### Finding a target effective electron mass in crystals that contain copper

Among 13 crystals that contain copper, we look for an effective electron mass of 0.239 mₑ within 0.040 mₑ. Candidates are run one after another, with LDA in VASP. Geometries were taken from an earlier relaxation with r2SCAN.

Earlier calculations provide the following values of minimum direct gap for the candidates.

| candidate | structure | minimum direct gap (eV) |
|---|---|---|
| Cu2S | P4_32_12 | 0.820 |
| GaInCu2O4 | Imm2 | 0.657 |
| Cu2B2SeS3 | C2 | 1.502 |
| CaCu2SnSe3S | Cm | 0.412 |
| AlGaCu2O4 | Imm2 | 1.565 |
| InCu7O4 | C2/m | 0.590 |
| ScGaCu2O4 | Imm2 | 1.498 |
| Hf2InCuO6 | R3 | 1.264 |
| YCuTe2 | I-42d | 1.274 |
| CuCNO | Cm | 2.625 |
| ScCuTe2 | I-42d | 1.141 |
| LaCuO2 | P6_3/mmc | 2.458 |
| InCuSi2O6 | R3 | 0.567 |

We use a trend from earlier results for crystals that contain copper: where the minimum direct gap is larger, the effective electron mass is mostly larger.

The first candidate is ScGaCu2O4. Its effective electron mass comes out as 0.607 mₑ. This is too high, so we pick a crystal with a smaller minimum direct gap: Cu2S, at 0.820 eV. It gives 0.252 mₑ. The result meets the target of 0.239 mₑ, so this is our crystal.